To find which of 13 crystals that contain copper reaches a mean nearest-neighbour distance of 2.5103 Å to within 0.0200 Å, candidates were calculated in turn using SevenNet-l3i5 as implemented in SevenNet 0.13.0. The following table lists the candidates with their previously known mean atomic masses.

| candidate | mean atomic mass (u) |
|---|---|
| GaCu6Ge (Pmm2) | 65.5 |
| NiCu2Pb (Heusler) | 98.2 |
| Ni4CuAuSn2 (Amm2) | 91.6 |
| CuSnO3 (R32) | 46.1 |
| LaGdCuO4 (Cmcm) | 60.5 |
| CeCuSn (P6_3mc) | 107.5 |
| CuPd2Sn3 (R-3c) | 105.4 |
| SrCu2As2 (Fmmm) | 72.9 |
| Cu4AgPt (Pm) | 92.9 |
| Ga2CuAgTe2S2 (C2) | 78.8 |
| Cu2HgSiS4 (Pmn2_1) | 60.5 |
| Cu3Ru5 (Im-3m) | 87.0 |
| Co2NiCu3 (P4/mmm) | 61.2 |

For crystals that contain copper, earlier calculations indicate that the mean nearest-neighbour distance is mostly larger where the mean atomic mass is higher. The search made use of this. The search begins with SrCu2As2, which gives 2.6573 Å. Since the value exceeds the target, the next candidate is LaGdCuO4, whose mean atomic mass is lower at 60.5 u. Its result is 2.1665 Å. The straight line connecting the two most recent results reaches the target at a mean atomic mass of about 69.2 u, so GaCu6Ge, with 65.5 u, is calculated next. It gives 2.5945 Å. Drawing a straight line through the last two points suggests a mean atomic mass of roughly 64.5 u, and Co2NiCu3, at 61.2 u, is the closest candidate left. Its value is 2.5117 Å. This crystal is therefore the one that was sought, and the search ended there.